Among 8 elemental crystals, we looked for one with a linear thermal expansion coefficient at 300 K of 20.9 ×10⁻⁶/K, allowing 0.6 ×10⁻⁶/K, and evaluated the candidates one by one with PET-OMAD-S in UPET 0.3.1.

For each candidate the bulk modulus is already known from earlier calculations:

```
candidate  bulk modulus (GPa)
Li (bcc)                   13
In (Cmce)                  39
Nb (bcc)                  147
Al (fcc)                   82
Fe (fcc)                  300
Tc (fcc)                  266
Sr (fcc)                   12
Ga (Cmce)                  57
```

For elemental crystals, earlier results show a smaller linear thermal expansion coefficient at 300 K mostly where the bulk modulus is higher, so this trend guides the search.

Starting with Fe, we obtain 11.1 ×10⁻⁶/K. As this falls short of the target, we moved to Nb, a crystal with a lower bulk modulus (147 GPa), which gives 8.3 ×10⁻⁶/K. The result for Nb moved away from the target, against the rule of thumb, so the bulk modulus is clearly not all that counts. We continued the search nonetheless. Since the result is too low, we chose Sr, whose bulk modulus is lower at 12 GPa, and obtained 23.6 ×10⁻⁶/K. The last two results, taken on a straight line, call for a bulk modulus near 36 GPa, and the best match remaining, In with 39 GPa, gives 21.2 ×10⁻⁶/K. This lies within the tolerance around the target of 20.9 ×10⁻⁶/K, so this crystal is the one sought, found after four runs.